# Adjusting the biaxial strain in the (100) plane to reach a wanted in-plane stress in RuP2 (Pnnm)

Exercise: find the biaxial strain in the (100) plane for which the in-plane stress of RuP2 (Pnnm) equals −5.785 GPa to within 1.000 GPa. We use PBEsol, as implemented in VASP. Only the settings -3, -1.5, +1.5 and +3 % are available for the calculations.

Start with a run at +3 %. This gives 10.417 GPa. The value so far is too high. We know that more stretching needs more tensile stress. This tells us which side to search. The next setting is +1.5 %, and it gives 5.533 GPa. The linear estimate is −2.0 %. Of the available settings, −1.5 % is nearest. It yields −6.175 GPa. The value matches the target within the tolerance. The search is complete after three runs.